### Adjusting share of Ge replaced by Li to set the lattice parameter a of Ge (P6_3/mmc)

Calculations with rev-vdW-DF2 in CP2K 2026.2 were used to find the share of Ge replaced by Li that brings the lattice parameter a of Ge (P6_3/mmc) to 4.067 Å within 0.004 Å. Within this data set, the setting takes the values 0, 1.39, 3.12 and 12.5 % only.

The search starts at 12.5 %, with a result of 3.951 Å.

An end setting was used first and its value is too low. Only one side is left to search, and 1.39 % comes next, with 4.066 Å. With this result inside the tolerance, the search is complete. It required two runs.